The question here is at which thickness of a film with (11-20) faces the surface energy of Bi4Te3 (R-3m) comes to 0.466 J/m², to within 0.002 J/m². Calculations with PBEsol in VASP are used to find it. Calculations can be run only at the settings 4.5, 6.7, 9 and 11.2 Å.

A first run at 6.7 Å gives a value of 0.461 J/m². The value is below the target. With only one run we cannot yet tell the direction, so we try 11.2 Å next, which gives 0.505 J/m². The target lies between the results at 6.7 Å and 11.2 Å, so we try 9 Å, which lies between them. It gives 0.466 J/m². With this, the target of 0.466 J/m² is met within the tolerance, and we stop.